## Finding the biaxial strain in the (001) plane that gives GeSnO4 (I4_1md) the wanted minimum direct gap

The question here is what biaxial strain in the (001) plane brings the minimum direct gap of GeSnO4 (I4_1md) to 0.977 eV, to within 0.020 eV. Calculations with PBEsol in VASP 6.6.1 answer it. The settings we could run are -1.5, 0, +1.5 and +3 %. Nothing in between was computed.

At +1.5 % the result is 0.948 eV. The value is below the target, but one run says nothing about the slope. A second run at +3 % gives 0.893 eV. Wrong direction. Going to the other side, at -1.5 %, gives 1.136 eV. Since the target falls between -1.5 % and +1.5 %, I tried 0 % in between and got 1.030 eV. Between 0 % and +1.5 % there is no other setting, and the target of 0.977 eV sits between their results. Neither is within the tolerance. The nearer one is +1.5 %, giving 0.948 eV. Drawing a straight line between the two gives about +1.0 % for the target.